We sought the strain along [0001] under uniaxial stress at which the c-axis lattice thermal conductivity at 300 K of GaBO3 (R-3c) reaches 14.7 W/(m K), within 0.2 W/(m K). The c-axis lattice thermal conductivity at 300 K was calculated with PET-MAD-S 1.6 in UPET. Only -1.6, -0.8, 0, +0.8 and +1.6 % are available as settings for the runs.

At 0 %, the result is 17.1 W/(m K). Since the result is too high, we tried -0.8 % to see the trend. It gives 18.3 W/(m K). A straight line through the last two runs points to about +1.60 %. The run at +1.6 %, the nearest setting, gives 14.8 W/(m K). This lies within the tolerance, which ends the search after three runs.